At which share of Ga replaced by B does the volume per atom of ScAlGa2N4 (P3m1) reach 11.3 Å³, within 0.1 Å³? Calculations with PBEsol in the unnamed code answer this. Runs can be made at 0, 16.7, 66.7, 83.3 and 100 % only.

The search starts at 0 %. This gives 11.8 Å³. A result that is too high at an extreme setting leaves settings on one side only. The search therefore continued with 16.7 %. This run gave 11.3 Å³. The value is within the tolerance of the target, so the search stopped.